The aim here is to find the share of Al replaced by In at which AlCuO2 (R-3m) attains a lattice parameter a of 3.225 Å, to within 0.030 Å. The lattice parameter a is computed with PBEsol in VASP. It should be kept in mind that the calculations were restricted to 0, 33.3, 66.7 and 100 %.

At 66.7 %, the initial run returns 3.160 Å.

The value lies below the target. Since one run alone cannot show the direction, we try 0 % next and obtain 2.851 Å.

Since the value moved in the wrong direction, we turn to 100 %, on the opposite side, which gives 3.310 Å.

The search ends without a suitable setting. The target, 3.225 Å, falls between the results for 66.7 % and 100 %, two adjacent settings, and neither lies within the tolerance. The nearer result is that of 66.7 %, at 3.160 Å. Interpolating linearly between them suggests the target would be reached near 81 %.